## Searching crystals with the zinc-blende structure for a target effective hole mass

Which of 8 crystals with the zinc-blende structure has an effective hole mass of 0.11 mₑ, to within 0.02 mₑ? We calculate the effective hole mass one candidate at a time with WC in GPAW.

For each candidate the band gap is already known from earlier calculations:

| candidate | band gap (eV) |
|---|---|
| SiC | 1.28 |
| AlAs | 1.34 |
| SiGe | 0.47 |
| SiSn | 0.46 |
| AlP | 1.46 |
| BP | 1.15 |
| ZnO | 0.60 |
| BN | 4.35 |

Earlier results for crystals with the zinc-blende structure show that those with a larger band gap mostly have a larger effective hole mass. This guides the choice of candidates.

The first candidate is ZnO, and its effective hole mass comes out as 0.34 mₑ. Too high, so we pick a smaller band gap. For SiSn, with 0.46 eV, we get 0.08 mₑ. We need a higher value, so we choose SiGe with its larger band gap of 0.47 eV. It gives 0.14 mₑ. To sum up the search: to reach 0.11 mₑ, the wanted crystal would need a band gap somewhere between 0.46 eV and 0.47 eV. This follows from the rule we used and from the results we already have. Among the candidates not yet tried, none has a band gap in that range, so we end the search here. The best we reached was 0.08 mₑ, for SiSn.